We have 8 crystals with the wurtzite structure and want one with a volume per atom of 18.853 Å³, give or take 0.600 Å³. The volume per atom is obtained from revPBE+D3 calculations in GPAW, for one candidate after another.

We already have the mean atomic mass for all candidates. These values are listed here.

```
candidate,mean atomic mass (u)
ZnS,49
BAs,43
AlN,20
ZnTe,96
InAs,95
AlAs,51
GaN,42
InN,64
```

Earlier results for crystals with the wurtzite structure show that those with a higher mean atomic mass mostly have a larger volume per atom. This guides the choice of the next candidate. The search begins with AlN, which gives 10.526 Å³. The result lies below the target. We therefore move to AlAs, with a higher mean atomic mass of 51 u, and obtain 23.142 Å³. From a straight line through the last two results, the target should lie at a mean atomic mass of about 40 u. Among the remaining crystals, GaN is closest with 42 u. Its result is 11.952 Å³. The linear estimate from the last two results places the target near a mean atomic mass of 48 u. The closest remaining candidate is ZnS, at 49 u, which yields 19.246 Å³. The result for ZnS, 19.246 Å³, lies within the tolerance, so we stop here.